Out of 9 crystals that contain nitrogen, which one has a Young's modulus of 209.9 GPa within 8.0 GPa? Candidates are calculated one at a time with PBEsol in VASP 6.6.1 to answer this. For each candidate, the formation energy is known from previous calculations and is shown below.

| candidate | structure | formation energy (eV/atom) |
|---|---|---|
| Ag2AsPN4 | I-4 | 0.161 |
| Sc2AlN3 | Immm | -1.757 |
| Y3ScGa2N6 | C2/m | -1.231 |
| HfTi3N4 | Pm-3m | -1.931 |
| Sc3TlN | Pm-3m | -1.197 |
| InBPN | R3m | -0.226 |
| CuAsN2 | I-42d | 0.348 |
| Ge3N4 | P6_3/m | -0.209 |
| Y2AlN3 | I4/mmm | -1.446 |

For crystals that contain nitrogen, earlier results show that the Young's modulus is mostly lower where the formation energy is higher, so the search follows that trend.

The search begins with Y2AlN3, for which the Young's modulus is 290.9 GPa. Being too high, this calls for a candidate with a formation energy that is higher. Sc3TlN, at -1.197 eV/atom, gives 210.4 GPa. This is the one we were after, which ends the search after two runs.